Among 8 crystals of space group P2/m, I looked for one with a maximum zone-centre phonon frequency without LO shift of 227.44 cm⁻¹ to within 30.00 cm⁻¹, running SevenNet-l3i5 in SevenNet on one candidate after the other. Earlier calculations already provide the mean nearest-neighbour distance of all candidates:

| candidate | mean nearest-neighbour distance (Å) |
|---|---|
| Y3Sc2AlN6 | 2.2777 |
| MnMoB8 | 1.8080 |
| MnCrB8 | 1.7883 |
| NbVW2 | 2.7215 |
| MnWB8 | 1.8050 |
| HfRu2MoO8 | 2.0125 |
| FeCo2Pt | 2.5887 |
| Hf2TiNbO8 | 2.0383 |

For crystals of space group P2/m, earlier results link a larger mean nearest-neighbour distance to a lower maximum zone-centre phonon frequency without LO shift in most cases. This is used to pick the next candidate.

First up is MnWB8. Its maximum zone-centre phonon frequency without LO shift comes out at 933.49 cm⁻¹. To bring the value down, the next candidate has a larger mean nearest-neighbour distance: NbVW2 (2.7215 Å). The result is 219.02 cm⁻¹. This is close enough to 227.44 cm⁻¹, and the search ends here after two runs.